# Tuning the distance to the site's neighbours of Ga2O3 (C2/m) by share of Ga replaced by Sn

For Ga2O3 (C2/m), the share of Ga replaced by Sn that gives a distance to the site's neighbours of 2.061 Å, within 0.009 Å, is sought with PET-OMat-S calculations in UPET 0.3.1. Available settings for runs: 0, 8.33, 12.5 and 25 %, and none in between.

At 0 %, the result is 1.870 Å. The first run used the extreme setting and gave a value that is too low, so only settings on one side remain. The next is 8.33 %, which gives 2.003 Å. The last two runs, joined by a straight line, point to about 12.0 %. 12.5 % is the closest available and gives 2.035 Å. Going further in the same direction, to 25 %, gives 2.059 Å. That meets the target of 2.061 Å within tolerance. The search stops here, after four runs.